PET-OMAD-S calculations in UPET locate the pressure that gives AlCo (CsCl type) a volume per atom of 11.111 Å³, within 0.020 Å³. The available runs cover 0, 1.5, 3 and 6 GPa and no settings in between.

The search begins at 6 GPa, which gives 10.892 Å³.
The current result is too low, and pressure lowers the volume per atom. The search therefore tries 3 GPa next and obtains 11.057 Å³.
The straight line through the two latest runs hits the target at about 2.0 GPa. We take 1.5 GPa, the nearest setting, and obtain 11.146 Å³.
The available settings do not include one that hits the target. Settings 1.5 GPa and 3 GPa are adjacent and their results enclose 11.111 Å³, but both miss the tolerance. Setting 1.5 GPa gives the closer value, 11.146 Å³. A straight line through the two results crosses the target at about 2.1 GPa.